**Hunting for a particular formation energy among crystals of space group Cmcm**

Calculations with PBE in Quantum ESPRESSO, made one candidate at a time, are used to find which of 12 crystals of space group Cmcm reaches a formation energy of -1.32 eV/atom, within 0.10 eV/atom.

The mean nearest-neighbour distance of every candidate is known from earlier calculations and is listed here.

| candidate | mean nearest-neighbour distance (Å) |
|---|---|
| BaCdSeO | 2.505 |
| Au2Pd | 2.866 |
| CsAu2Cl3 | 2.704 |
| K2AuBi | 3.173 |
| CsCaYTe3 | 3.158 |
| MnSO4 | 1.594 |
| VCrO4 | 1.761 |
| KZrCuS3 | 2.502 |
| RbAu2Br3 | 2.821 |
| MgTi2O4 | 2.041 |
| YRe2GeC | 2.219 |
| MgTi2O5 | 1.899 |

For crystals of space group Cmcm, past results indicate that the mean nearest-neighbour distance and the formation energy tend to rise together. A larger mean nearest-neighbour distance therefore points to a higher formation energy, which informs the next choice. Beginning with MgTi2O4, we obtain a formation energy of -2.80 eV/atom. To bring the value up, the next choice has a larger mean nearest-neighbour distance: Au2Pd, at 2.866 Å, giving -0.09 eV/atom. From the last two results, the linear estimate is a mean nearest-neighbour distance of about 2.492 Å. KZrCuS3 comes nearest among those not yet tried, with 2.502 Å, and gives -1.29 eV/atom. This is the crystal being sought, so the search ends here.